### Tuning the volume per atom of FeSi (P2_13) by pressure

This memo records a search for the pressure at which FeSi (P2_13) reaches a volume per atom of 10.289 Å³, give or take 0.020 Å³. All runs use LDA in SIESTA. The settings open to me are 0, 4, 8 and 12 GPa. Nothing in between can be run.

My first setting was 0 GPa, which gives 10.449 Å³. The value so far is too high. Since pressure lowers the volume per atom, I moved to 4 GPa, which gave 10.291 Å³. That is within tolerance, so I stopped there.